Aim: find the thickness of a film with (100) faces at which Nb2C (Pnma) has a density of states near the Fermi level of 0.70 states/eV per atom, within 0.02 states/eV per atom. Method: PBEsol, run in GPAW 26.7.0. No setting other than 5.4, 10.9, 16.3 and 21.7 Å can be run.

First run at 21.7 Å: the result is 0.50 states/eV per atom. Since the first run sat at the edge of the available settings and its value was too low, the remaining settings all lie on one side. Of these, 10.9 Å is tried next and gives 0.71 states/eV per atom. That is within the tolerance, so the search ends here.